Among 11 crystals that contain selenium, we look for one with a refractive index of 2.994, within 0.040. Each candidate is calculated in turn with r2SCAN+D3(BJ) in the unnamed plane-wave code. Previous calculations supply the following values of band gap:

```
candidate	structure	band gap (eV)
MgSe	rock salt	2.51
BeSe	zinc blende	3.09
ZnBe3Se4	P-43m	3.13
KLiSe	P4/nmm	3.35
TaCu3Se4	P-43m	1.76
ZnSe	zinc blende	1.94
Na3Li5Se4	P-43m	3.45
WSeS	P-3m1	0.97
Zn3BeSe4	P-43m	2.56
CuBSe2	I-42d	1.68
Na7LiSe4	P-43m	2.85
```

Previous work on crystals that contain selenium shows that their band gaps and refractive indices mostly move in opposite directions, which guides the selection.

We begin with ZnBe3Se4. Its refractive index comes out as 2.406.

The last value is too low. A smaller band gap points to ZnSe, at 1.94 eV, which gives 2.528.

Since the value falls short of the target, CuBSe2 follows, with a smaller band gap of 1.68 eV. It yields 2.971.

That settles the search: this crystal is the one wanted.